The question is which of 11 crystals of four elements reaches a Debye temperature of 456.7 K within 10.0 K. Calculations with SevenNet-l3i5 in SevenNet address one candidate at a time. The volume per atom of each candidate is known from earlier calculations:

```
candidate    structure  volume per atom (Å³)
Zn3CdSe3S          R3m                 24.24
In3AgAs2Se2      P-4m2                 29.34
HfNbCN              C2                 11.70
AlGa5P5N            Cm                 18.88
Al2In4As3P3       P3m1                 26.04
ZnGa4CdO8        F-43m                 11.41
Cs3K2AgSb2        R-3m                 43.57
Zr2Hf3NO4          R3m                 12.28
ZnCdHg2Te4       I-42m                 34.80
LaLuNb2O8           C2                 13.22
NbMoCN          P4/mmm                 10.79
```

For crystals of four elements, earlier results indicate that Debye temperatures mostly fall as volumes per atom rise. Candidates are chosen accordingly.

Starting with LaLuNb2O8, the calculation gives 361.2 K. Below target. NbMoCN, whose volume per atom is smaller at 10.79 Å³, gives 463.8 K. This crystal is the one sought. Search complete.